Searching crystals of space group P4_2/mmc for a target volume per atom

Which of 14 crystals of space group P4_2/mmc has a volume per atom of 20.507 Å³, within 0.400 Å³? The volume per atom is calculated with PBEsol in VASP for one candidate at a time.

For every candidate the mean atomic mass is already known, as listed below.

| candidate | mean atomic mass (u) |
|---|---|
| PdS | 69.24 |
| HoPtBi | 189.66 |
| CuO | 39.77 |
| ZrF | 55.11 |
| ReW3 | 184.43 |
| CuSe | 71.26 |
| YScGaAu | 100.14 |
| NiS | 45.38 |
| SbO2F | 43.19 |
| PtS | 113.57 |
| LiO | 11.47 |
| W3Mo | 161.87 |
| DyNiSb | 114.32 |
| LaTiAlPbO6 | 51.70 |

Since earlier results for crystals of space group P4_2/mmc show a higher mean atomic mass mostly going with a larger volume per atom, the candidates are chosen accordingly.

1. To begin with, ZrF is calculated and yields 15.854 Å³.
2. Too low a result calls for a higher mean atomic mass, and DyNiSb, with 114.32 u, gives 21.653 Å³.
3. Linear estimation from the last two results suggests a mean atomic mass of about 102.62 u. Nearest among those left is YScGaAu, with 100.14 u, which gives 20.565 Å³.

Since this is within the tolerance of the target value, this crystal is the one that was looked for, found after three runs.